The task was to find the biaxial strain in the (001) plane that brought the effective hole mass of La4SeSO4 (P2/m) to 1.21 mₑ, within 0.01 mₑ. Each run was a PBEsol calculation done in VASP 6.6.1. We restricted ourselves to 0, +1.2, +2.4 and +3.6 %, because no calculations could be carried out at any other setting.

The first run, at +1.2 %, gave 1.10 mₑ. We were below the target and did not yet know the direction, so we tested +2.4 %. The result was 1.05 mₑ. The change went against us, so we tried 0 % on the opposite side. It gave 1.21 mₑ. That was close enough, and the search ended here.